The task is to find the share of V replaced by Hf at which VCo (CsCl type) has a lattice parameter a of 3.150 Å, give or take 0.020 Å. We use HSE06 in the unnamed code and try one setting after another. Only 0, 25, 50, 75 and 100 % are available as settings for the runs, and any answer must be chosen from among them.

To get started, we calculate at 25 % and obtain 2.995 Å.

This is too low, but from a single run we cannot yet tell which way to go, so we make a second run at 75 %. It gives 3.140 Å.

The result lies within the tolerance, which means the search is finished. Reaching 3.150 Å took two runs.